Searching among crystals of space group P3m1 for a prescribed effective hole mass

Which of 8 crystals of space group P3m1 has an effective hole mass of 0.31 mₑ, within 0.01 mₑ? Calculations with PBEsol in Quantum ESPRESSO answer this, one candidate at a time.

The minimum direct gap of each candidate is already known from earlier calculations and is listed in the following table.

```
candidate   minimum direct gap (eV)
GaBSbP                         0.84
MgZn2Te3                       1.32
CdSiCS                         0.76
Sc2Ga3BiN6                     1.60
ZnCdTe2                        0.70
ScAl3N4                        3.02
Zn2BeS3                        2.74
ZnCd2S3                        1.12
```

Previous calculations on crystals of space group P3m1 indicate that the effective hole mass is mostly larger where the minimum direct gap is larger. This relation, limited to crystals of space group P3m1, is used to choose the next candidate.

For the first candidate, GaBSbP, the effective hole mass is found to be 0.24 mₑ.

Since the result falls short of the target, we turn to a larger minimum direct gap and take ZnCd2S3, with 1.12 eV, which gives 0.31 mₑ.

This is the crystal that was sought, and the search ends here.